Thickness of a film with (001) faces needed for the target electron affinity of TiO2 (I4_1/amd)

This report tracks a search for the thickness of a film with (001) faces that brings the electron affinity of TiO2 (I4_1/amd) to 4.22 eV within 0.03 eV, using vdW-DF-C09 in SIESTA 5.4.2. Before these calculations, all structures had been relaxed with PBEsol. The available settings are limited to 4.8, 7.2, 9.6 and 12 Å.

Starting at 12 Å gives 4.70 eV. Since the first run, at an extreme setting, came out too high, settings on only one side are left. Next: 9.6 Å, giving 4.67 eV. The change went the right way but not far enough. Moving on to 4.8 Å gives 4.20 eV. The target, 4.22 eV, is met within tolerance. Search complete.